Volume per atom of TiSiC2 (R3m) as a function of biaxial strain in the (0001) plane

Calculations with PBEsol in VASP are used to find the biaxial strain in the (0001) plane at which the volume per atom of TiSiC2 (R3m) comes to 11.456 Å³, allowing a deviation of 0.030 Å³. Only the settings -1.5, -0.75, 0, +0.75 and +1.5 % are accessible to calculation.

The first run, at 0 %, gives 11.594 Å³. The value obtained so far is too high. Since stretching a crystal usually gives it more volume, the next run is made at -0.75 %, which gives 11.467 Å³. The deviation from the target is within the tolerance, and the search ends here.